# Identification of a crystal with a given band gap among crystals that contain germanium

The aim was to identify, among 12 crystals that contain germanium, a crystal whose band gap equals 1.9 eV to within 0.1 eV. Calculations at the LDA level were run with GPAW 26.7.0 for one candidate at a time. The geometries used were obtained from a preceding relaxation with PBE.

For all candidates, the mean atomic mass was known beforehand. The values are given below.

| candidate | structure | mean atomic mass (u) |
|---|---|---|
| Ge3Sn3As8 | R3 | 84 |
| SnGeSiC | P3m1 | 58 |
| Ge3N4 | P6_3/m | 39 |
| Si2GeN4 | Pm | 26 |
| Cd2SiGeO6 | R3 | 42 |
| Hf3TiSi2Ge2 | Fmmm | 98 |
| K2Na2SiGeAs4 | C2 | 52 |
| GeC2O6 | C222 | 21 |
| Si5GeSnC3 | Cm | 37 |
| Ge2TeS3 | C2 | 62 |
| Ge2Bi2Te5 | Cm | 133 |
| Si3Ge3N8 | P-6 | 30 |

Earlier results for crystals that contain germanium show that those with a higher mean atomic mass mostly have a smaller band gap. This is used to guide the choice of candidates.

Si2GeN4 was calculated first, yielding a band gap of 3.5 eV. Since the last result was too high, a candidate with a higher mean atomic mass was taken. For Ge2TeS3 (62 u), 1.4 eV was obtained. Drawing a straight line through the previous two results pointed to a mean atomic mass of about 53 u. Among those left, K2Na2SiGeAs4 (52 u) was closest. Its result was 0.6 eV. Contrary to the rule of thumb, the result for K2Na2SiGeAs4 departed from the target. The mean atomic mass alone is thus insufficient as a guide, and the search was continued. A result below the target was obtained, so Si3Ge3N8 was selected, having a lower mean atomic mass of 30 u. The calculation gave 3.0 eV. A linear estimate from the last two results indicated a mean atomic mass of about 40 u. The nearest remaining candidate, Ge3N4 (39 u), yielded 1.8 eV. This crystal meets the tolerance and is recorded as the result of the search, which required five runs.